## Worked problem: a target minimum direct gap among crystals that contain antimony

Question: which of the 8 crystals that contain antimony reaches a minimum direct gap of 1.66 eV, within 0.05 eV? It is answered by calculating one candidate at a time with PBEsol in VASP.

Given data: the volume per atom of every candidate, taken from earlier calculations.

```
candidate            volume per atom (Å³)
Li3SbTe3S (R3m)                    33.038
Al6SbAs3P2 (P31m)                  22.959
Li6BiSbO8 (P2)                      9.857
Ca3SbN (Pm-3m)                     22.271
KNa4AgSb2 (R-3m)                   29.222
Al2GaIn3Sb6 (P-4m2)                31.714
Na2Mg2SbAs (Pmma)                  24.910
GaIn2SbP2 (Imm2)                   26.236
```

Guide for the choice: in earlier results for crystals that contain antimony, the minimum direct gap is mostly smaller where the volume per atom is larger.

The first candidate is KNa4AgSb2, with a minimum direct gap of 0.92 eV. Too low. Next is Al6SbAs3P2, chosen for its smaller volume per atom of 22.959 Å³, and it gives 1.65 eV. This is the crystal that was looked for, so the search ends here.